We seek the biaxial strain in the (001) plane for which the calculated mean nearest-neighbour distance of Be2GeSnAs4 (I-4) equals 2.3223 Å within 0.0010 Å. All runs use PBEsol in the unnamed plane-wave code. For this question, the available settings are -1, 0, +1 and +2 % only.

The search starts at −1 %. The result there is 2.3050 Å.

Result so far: too low. Physical basis for the next step: stretching a crystal usually moves its atoms apart. Next setting: +1 %, giving 2.3226 Å. This meets the target of 2.3223 Å within the tolerance. The search is complete.